**Search over biaxial strain in the (001) plane for a given volume per atom in CuSeS (Pca2_1)**

WC calculations in SIESTA 5.4.2 are used to find at which biaxial strain in the (001) plane the volume per atom of CuSeS (Pca2_1) equals 17.523 Å³, within 0.030 Å³. The accessible settings are limited to 0, +1, +2 and +3 %, and no intermediate values can be run.

Starting at 0 %, the result is 17.110 Å³. Physically, stretching a crystal usually gives it more volume. The value so far being too low, the next run uses +2 % and produces 17.506 Å³. This meets the target of 17.523 Å³ within the tolerance, and no further runs are needed after two runs.